A target ionisation energy among films with (100) faces

The question now is which of 16 films with (100) faces has an ionisation energy of 4.085 eV, to within 0.100 eV. I calculate the ionisation energy with RPBE in VASP, one candidate at a time. I should add that the structures themselves were relaxed earlier with PBE, not with the method used for these values.

The table below lists the band gap of every candidate, taken from earlier calculations.

```
candidate        crystal structure             film  band gap (eV)
AlIn2SbAs2(100)               Imm2            6.5 Å          0.368
SiGeO4(100)                     C2            4.2 Å          4.189
K2PdAs2(100)                  Cmcm           13.2 Å          0.230
Al2Ga3As5(100)                Imm2            8.1 Å          1.207
AlGa2As3(100)                 Imm2           10.2 Å          0.902
LaCuSO(100)                 P4/nmm            4.0 Å          1.379
CuBiSeO(100)                P4/nmm            7.9 Å          0.529
SnO2(100)                 P4_2/nmc           14.4 Å          0.386
Si3GeSn2(100)                 Imm2  6.2 Å, H-capped          0.951
Pb6SeS5(100)                  C2/m            6.4 Å          0.154
BaZnPF(100)                 P4/nmm            6.3 Å          0.894
GaIn4As5(100)                 Imm2            8.6 Å          0.899
Si2GeC(100)                 Pmn2_1            8.6 Å          0.404
Si5Ge(100)                   I-4m2  7.8 Å, H-capped          1.274
Al2O3(100)                    C2/m           17.4 Å          4.267
HfO2(100)                 P4_2/nmc            7.2 Å          3.745
```

Among films with (100) faces, a larger band gap has mostly gone with a higher ionisation energy in earlier results, so I let that steer the search.

1. I start with HfO2(100), whose ionisation energy comes out at 5.688 eV.
2. Since the value lies above the target, I choose a crystal with a smaller band gap. This is LaCuSO(100) (1.379 eV), which gives 4.130 eV.

The result lies within the tolerance of the target, which makes this the crystal I wanted.